For Ga6In2Se5S3 (P3m1), we look for the biaxial strain in the (0001) plane that gives a mean nearest-neighbour distance of 2.4622 Å within 0.0010 Å, using PET-OMat-S+D3(BJ) calculations in UPET. Runs are possible only at -2.25, -1.5, -0.75 and 0 %, and the search therefore stays within this set.

At -0.75 %, the first calculation yields 2.4691 Å. So far the value is too high. We know that stretching a crystal usually moves its atoms apart. The next run therefore uses -1.5 % and returns 2.4627 Å. That meets the tolerance, so no further run is needed.